Calculations with PBEsol in the unnamed plane-wave code are used to find which of 10 crystals of two elements has a transverse speed of sound of 1.6 km/s, within 0.1 km/s. They are made for one candidate at a time.

The table below lists the mean nearest-neighbour distance of each candidate, as known from earlier calculations.

```
candidate           mean nearest-neighbour distance (Å)
NiS (NiAs type)                                    2.34
ZrO2 (I4/m)                                        1.99
Zn3Ni (Cu3Au type)                                 2.60
In2Te5 (I4/m)                                      2.85
Ta8Co (I4/mmm)                                     2.76
Sc6O (P-31m)                                       2.22
Si5C7 (C2)                                         1.74
CrSi2 (P6_222)                                     2.45
LaI (NiAs type)                                    3.27
NiSe (NiAs type)                                   2.46
```

Among crystals of two elements, a larger mean nearest-neighbour distance has mostly gone together with a lower transverse speed of sound in earlier results, and the search makes use of this.

Starting with Zn3Ni, we find a transverse speed of sound of 2.4 km/s. Too high. Following the rule of thumb, we choose Ta8Co, whose mean nearest-neighbour distance of 2.76 Å is larger, and find 2.1 km/s. A straight line through the last two results puts the target at a mean nearest-neighbour distance of about 3.03 Å. Of the remaining candidates, In2Te5 comes nearest, at 2.85 Å, and it gives 1.6 km/s. Its result lies within the tolerance of the target, so this is the crystal sought, found after three runs.